## Finding the biaxial strain in the (100) plane that gives Si3Ge5Sn2 (Cm) the density I want

The question is at which biaxial strain in the (100) plane the density of Si3Ge5Sn2 (Cm) reaches 4.84 g/cm³, within 0.01 g/cm³, and PET-OMAD-S calculations in UPET 0.3.1 are used to find it. Runs are only possible at -1.2, 0, +1.2 and +2.4 %, so the answer has to come from one of those settings.

The first run, at +2.4 %, gives 4.62 g/cm³.

Because stretching a crystal usually lowers its density, a result that is too low points toward 0 %. Running that setting gives 4.77 g/cm³.

Following a linear estimate based on the last two runs, the target lies near -1.1 %. The nearest available choice, -1.2 %, gives 4.84 g/cm³.

The result is within the tolerance, which ends the search after three runs.